### Target mean nearest-neighbour distance of Pd3PtSi2Ge2 (Pm): scan in shear strain between [010] and [001]

This section finds the shear strain between [010] and [001] giving Pd3PtSi2Ge2 (Pm) a mean nearest-neighbour distance of 2.4541 Å, within 0.0006 Å, using MACE-MPA-0 calculations in MACE. The data set contains runs at 0, +2.25, +4.5 and +6.75 % and at no other settings.

Run 1: 0 %, result 2.4660 Å. The search started at an end of the setting range. That run gave a value above the target, so the remaining candidates all lie on one side of it. +4.5 % is next and gives 2.4585 Å.

A straight line through the last two runs reaches the target at about +7.1 %. The nearest available setting is +6.75 %, which gives 2.4543 Å. This is within the tolerance, and the search ends.